Calculations with PBEsol, run in VASP, are used to find the share of Si replaced by Ge at which CdSiAsP (Cc) has a band gap of 0.74 eV to within 0.04 eV. The available settings are limited to 0, 25, 50, 75 and 100 %.

At 75 %, the first result is 0.45 eV.

The value is too low. With only one run the direction is unknown, so a second run follows at 25 %, giving 0.89 eV.

A linear estimate from the last two runs puts the target near 42 %. The closest setting available, 50 %, gives 0.72 eV.

The result is close enough to the target, and no further runs are needed.

Each run mentioned above appears in the following table, earliest first.

```
share replaced (%)	band gap (eV)
75	0.45
25	0.89
50	0.72
```